## Zn3Cd (Pmm2): adjusting strain along [010] under uniaxial stress to reach a set transverse strain

The question was at which strain along [010] under uniaxial stress the transverse strain of Zn3Cd (Pmm2) reaches −0.88 %, within 0.09 %. We answered it with MACE-MPA-0 calculations in MACE 0.3.16. Calculations could be set up at -1.6, -0.8, +0.8 and +1.6 % and at no other settings.

At +0.8 %, the first calculation gave −0.45 %. Because a crystal that is stretched in one direction usually shrinks across it and the last result was too high, the next setting followed directly: +1.6 %. Its run gave −0.88 %. This was within the tolerance, so the search ended after two runs.